The question here is which biaxial strain in the (010) plane brings the volume per atom of Hf2SnPbO6 (Amm2) to 14.34 Å³, with a tolerance of 0.03 Å³. The runs were done with r2SCAN in VASP 6.6.1. Only the settings -1, 0, +1 and +2 % are available for runs.

The first run, at 0 %, gives 14.15 Å³. Because stretching a crystal usually gives it more volume, a value that is too low calls for +1 % next. This run gives 14.33 Å³. That is close enough to the target of 14.34 Å³, and the search stops.